Searching crystals that contain germanium for a specified formation energy

The aim is to identify, among 11 crystals that contain germanium, a crystal whose formation energy is -0.681 eV/atom within 0.100 eV/atom. Candidates are calculated sequentially with MACE-MPA-0, using MACE. Values of volume per atom for the candidates, as obtained in earlier calculations, are collected below.

| candidate | volume per atom (Å³) |
|---|---|
| Ge2SnSe3 (C2/m) | 24.2 |
| Zr2HfSi2GeN8 (Cm) | 12.0 |
| LaPt2SiGe (P4/nmm) | 19.2 |
| ZrGeSb (P4/nmm) | 20.9 |
| ZrHf2GeO8 (P2) | 13.5 |
| PdPt5SiGe2 (Amm2) | 15.4 |
| Si3GeSnC3 (Pmm2) | 14.2 |
| Na2HgGeO4 (Pmm2) | 12.5 |
| ZrGeO4 (P2/c) | 12.8 |
| Si5Ge (P2/m) | 20.9 |
| SiGe (Pm) | 21.7 |

Earlier results for crystals that contain germanium show that those with a larger volume per atom mostly have a higher formation energy. This guides the choice of candidates. The search begins with SiGe, which gives 0.009 eV/atom. The result is too high. The next candidate therefore has a smaller volume per atom: LaPt2SiGe, at 19.2 Å³, which gives -1.053 eV/atom. Since the value falls short of the target, the search moves to a larger volume per atom and takes ZrGeSb (20.9 Å³). Its result is -0.613 eV/atom. With this result the target of -0.681 eV/atom is met within the tolerance, and the search among the crystals ends here.